The biaxial strain in the (001) plane is sought at which the volume per atom of NbW2Mo3 (C2/m) reaches 15.83 Å³, within 0.03 Å³. This is answered by calculations with PET-MAD-S 1.6 in UPET 0.3.1. Available settings: -1.6, -0.8, 0, +0.8 and +1.6 %. No other settings can be run.

At 0 %, a first value of 16.16 Å³ is obtained.

-1.6 % is chosen next. The reason is that the current value is too high and stretching a crystal usually gives it more volume. The run at -1.6 % gives 15.84 Å³. This is within the tolerance, and the search ends.